The search looks among 8 crystals of four elements for one with an effective hole mass of 0.426 mₑ, within 0.030 mₑ. Each candidate is calculated in turn with vdW-DF in SIESTA. For each candidate, the minimum direct gap was calculated earlier. These values appear below.

| candidate | structure | minimum direct gap (eV) |
|---|---|---|
| Mg6ZnCdO8 | C2/m | 2.60 |
| Li2TaNbO6 | R-3 | 2.82 |
| YSc3AlN5 | Cm | 1.40 |
| Sc3AlInN5 | Cm | 1.70 |
| Sc3AlGaN5 | Cm | 1.61 |
| Hf2SnPbO6 | Amm2 | 2.63 |
| YScIn2N4 | Fmmm | 1.09 |
| MgCdSeS | P3m1 | 1.23 |

Among crystals of four elements, a larger minimum direct gap mostly goes with a larger effective hole mass, according to earlier results. The search made use of this.

Sc3AlGaN5 is calculated first. Its effective hole mass comes out as 0.476 mₑ.

This is too high. A crystal with a smaller minimum direct gap is next. This is YSc3AlN5, with a minimum direct gap of 1.40 eV. It gives 0.430 mₑ.

The crystal meets the condition. The search took two runs.